This example shows how to search 9 crystals of the Cu3Au type that contain ruthenium for a density of 14.619 g/cm³, to within 0.200 g/cm³, by calculating the density of one candidate at a time with PBE in VASP. Before we start, here is the mean atomic mass of each candidate, which is known in advance.

```
candidate  mean atomic mass (u)
Co3Ru                      69.5
TaRu3                     121.0
PtRu3                     124.6
CoRu3                      90.5
Ag3Ru                     106.2
IrRu3                     123.9
Pd3Ru                     105.1
Ru3Mo                      99.8
Ir3Ru                     169.4
```

We can use earlier results for crystals of the Cu3Au type that contain ruthenium here: those with a higher mean atomic mass mostly have a higher density, so this guides the choice.

We start with Ir3Ru, whose density comes out as 19.658 g/cm³. We are above the target, so we go to TaRu3, whose mean atomic mass is lower at 121.0 u. This gives 13.585 g/cm³. A straight line through the last two results puts the target at a mean atomic mass of about 129.2 u. Of the crystals left, PtRu3 comes nearest, with 124.6 u, and it gives 14.579 g/cm³. The result is near enough to 14.619 g/cm³, and this crystal is the one we wanted.